### The density of Lu2FeCoC2 (Pmmm) as a function of the biaxial strain in the (100) plane

The question is at which biaxial strain in the (100) plane the density of Lu2FeCoC2 (Pmmm) reaches 9.221 g/cm³, to within 0.030 g/cm³. Calculations with UPET 0.3.1 at the PET-OMat-S level are used to answer it. Calculations are, however, available only at -1.2, 0, +1.2 and +2.4 %, so the answer must be drawn from these settings alone.

Starting at 0 %, one obtains 9.434 g/cm³. +1.2 % is the setting taken next. The reasoning is straightforward: the value is at present too high, and stretching a crystal usually lowers its density. At +1.2 % the calculation gives 9.240 g/cm³. With the target met to within the tolerance, nothing further is required.